**Locating the wanted ionisation energy among films with (11-20) faces that contain oxygen**

Among 16 films with (11-20) faces that contain oxygen, the workflow seeks one with an ionisation energy within 0.200 eV of 7.076 eV, calculating the ionisation energy with r2SCAN in VASP for one candidate at a time.

The following mean nearest-neighbour distances come from earlier calculations on the candidates.

\begin{tabular}{lrrr}
\hline
candidate & crystal structure & film & mean nearest-neighbour distance (Å) \\
\hline
CdO(11-20) & wurtzite & 3.6 Å & 2.21 \\
PdAs2O6(11-20) & P-31m & 7.3 Å & 1.82 \\
CsClO3(11-20) & R3m & 12.7 Å & 1.82 \\
LiTaO2(11-20) & P6\_3/mmc & 4.3 Å & 1.93 \\
MgO(11-20) & wurtzite & 6.6 Å & 1.92 \\
BaSrO2(11-20) & P-6m2 & 3.6 Å & 2.42 \\
KClO3(11-20) & R3m & 8.6 Å & 1.75 \\
GaSiO3(11-20) & P-31m & 9.4 Å & 1.76 \\
ZnCdO2(11-20) & P3m1 & 8.4 Å & 1.99 \\
LaCuO2(11-20) & R-3m & 5.8 Å & 1.92 \\
YAlO3(11-20) & R-3c & 10.6 Å & 1.93 \\
LaLuO3(11-20) & P3m1 & 3.7 Å & 2.15 \\
KBrO3(11-20) & R3m & 5.9 Å & 1.88 \\
ScInO3(11-20) & R3c & 5.4 Å & 2.04 \\
NaCNO(11-20) & R3m & 3.5 Å & 1.46 \\
Cs2O(11-20) & R-3m & 6.2 Å & 2.66 \\
\hline
\end{tabular}

Earlier results for films with (11-20) faces that contain oxygen indicate that those with a larger mean nearest-neighbour distance mostly have a lower ionisation energy, and the search uses this. Starting with Cs2O(11-20), the result is 2.308 eV. To raise the result, LiTaO2(11-20) is tried, with a smaller mean nearest-neighbour distance of 1.93 Å. It gives 3.209 eV. Since the value is too low, the next candidate is NaCNO(11-20), whose mean nearest-neighbour distance is smaller (1.46 Å). Result: 6.899 eV. This is the crystal being looked for. The search ends after three runs.